This protocol describes a search for the thickness of a film with (001) faces at which the mean nearest-neighbour distance of TiC (rock salt) equals 2.125 Å within 0.002 Å. All runs use PBE in CP2K 2026.2. No settings other than 4.3, 8.6, 12.9 and 17.2 Å can be used for a run.

Run 1 is made at 17.2 Å. Result: 2.130 Å. Because the opening run was made at an extreme setting and already gave a value that is too high, the search can only move in one direction. We continue with 8.6 Å, which yields 2.121 Å. The target is enclosed by the runs at 8.6 Å and 17.2 Å. We therefore take 12.9 Å, between the two, and obtain 2.125 Å. That is close enough to the target, and no further run is needed.